We look for the biaxial strain in the plane normal to [111] at which Ag (fcc) has an energy above the undeformed crystal of 5.5 meV/atom. A result within 0.6 meV/atom of this counts as a match. All runs use r2SCAN in the unnamed code. The settings available to us are limited to -2.5, -2.08, -1.67, -1.25, -0.83 and -0.42 %, so the search has to stay within these values.

The search starts at -2.08 %, where the result is 9.1 meV/atom.

At this point the result is too high. Here a basic fact helps us: the energy rises as the crystal is deformed further. Following it, we choose -1.67 % for the next run and obtain 5.7 meV/atom.

This is close enough to the target of 5.5 meV/atom, so the search ends after two runs.